We sought the pressure at which the band gap of SnPbO3 (cubic perovskite) reaches 1.30 eV, within 0.04 eV, using PBE calculations in CP2K. Runs are available at 0, 3, 6 and 9 GPa and at no other settings.

We began at 0 GPa, which yields 0.58 eV.

An undershoot at the very first run, which used the outermost setting, leaves a single direction open. Moving one step in that direction, to 6 GPa, gives 1.07 eV.

The last two values, joined by a straight line, point to about 8.8 GPa. Since 9 GPa is the closest available setting, it was used next and gives 1.29 eV.

This lies within the tolerance, and the search ends here.